ZnS (zinc blende): adjusting the pressure to reach a given band gap

In this exercise we ask at which pressure the band gap of ZnS (zinc blende) reaches 2.7 eV, within 0.1 eV. We answer the question with PBEsol calculations in SIESTA 5.4.2. Only 0, 2, 4 and 6 GPa are available as settings for the runs, and any answer must be chosen from among them.

We begin with a run at 4 GPa, which gives 2.5 eV. This is too low, and from a single run we cannot tell which way to go, so we make a second run at 6 GPa. It gives 2.7 eV. This meets the target of 2.7 eV within the tolerance, and the search is complete.